This study addressed the strain along [100] under uniaxial stress required for a volume per atom of 12.94 Å³ in Ni2SiGe (Pmc2_1), within 0.01 Å³. The volume per atom was calculated with MACE-MPA-0 using MACE 0.3.16. Only the settings -3, -1.5, 0, +1.5 and +3 % were available for the calculations.

The first run, at 0 %, gave 12.87 Å³.

Because stretching a crystal usually gives it more volume and the last result was too low, the search proceeded to +1.5 %. This run gave 12.91 Å³.

A straight line through the last two runs reached the target at about +2.6 %. The nearest available setting, +3 %, gave 12.94 Å³.

This value fell within the tolerance, so the search was concluded after three runs.